# Which of the crystals that contain phosphorus has the wanted effective electron mass

The question is which of 15 crystals that contain phosphorus has an effective electron mass of 0.607 mₑ, within 0.030 mₑ. The effective electron mass is calculated with r2SCAN+D3(BJ) in the unnamed plane-wave code, one candidate at a time.

Previous calculations provide the band gap for all candidates, as follows:

| candidate | structure | band gap (eV) |
|---|---|---|
| ZnP2 | Pna2_1 | 1.6 |
| AsPN2F4 | Cm | 4.8 |
| Mg2AsPSe6 | R3 | 2.0 |
| PH2C8OF3 | P-1 | 1.6 |
| InBPN | P-6m2 | 0.4 |
| B6Sb5P | P31m | 0.9 |
| Ag5PS4I2 | Amm2 | 1.4 |
| Cd2AsPSe6 | R3 | 1.5 |
| GaBP2 | Cm | 1.2 |
| Ga7As6P | R3 | 1.3 |
| B2PN | P-6m2 | 0.6 |
| MgP2O6 | C2/m | 5.9 |
| Al7As6P | R3 | 1.8 |
| B2PN | Amm2 | 1.1 |
| B3PN2 | Amm2 | 1.0 |

Earlier results for crystals that contain phosphorus point to a rule that holds for most of them: a larger band gap goes with a larger effective electron mass. The candidates were picked on that basis.

For Ag5PS4I2, the first candidate, the result is 0.226 mₑ. Since the value is too low, the next choice is Mg2AsPSe6, whose band gap is larger at 2.0 eV. The result is 0.605 mₑ. That meets the target of 0.607 mₑ, and the search stops after two runs.